The task is to find the strain along [0001] under uniaxial stress that brings the uniaxial stress of GaAl3N4 (P3m1) to 5.4 GPa, within 0.5 GPa, with PBEsol calculations in VASP 6.6.1. Runs could be performed at -1.6, -0.8, +0.8 and +1.6 % and at no other settings.

At -0.8 %, the first run yields -2.6 GPa. The value so far is too low. Since more stretching needs more tensile stress, the next setting is +0.8 %, which gives 2.7 GPa. A linear estimate from the last two runs puts the target near +1.62 %. The closest setting available is +1.6 %, which gives 5.4 GPa. This falls within the tolerance, which concludes the search.